The question here is at which pressure the density of SrTi2PbO6 (P4/mmm) reaches 6.877 g/cm³, within 0.030 g/cm³. I answered it with PBE calculations in VASP. I should say that runs are possible at 0, 5, 10 and 20 GPa and at nothing in between.

Starting at 0 GPa, the result was 6.528 g/cm³. Up to now the value is too low. It is known that pressure raises the density. Following that, the search moves on to 10 GPa, where the result is 6.878 g/cm³.

This result is close enough to 6.877 g/cm³, so no further runs are needed. The search took two runs in total. An interpolation between the runs suggests that exactly 6.877 g/cm³ would be reached near 9.97 GPa.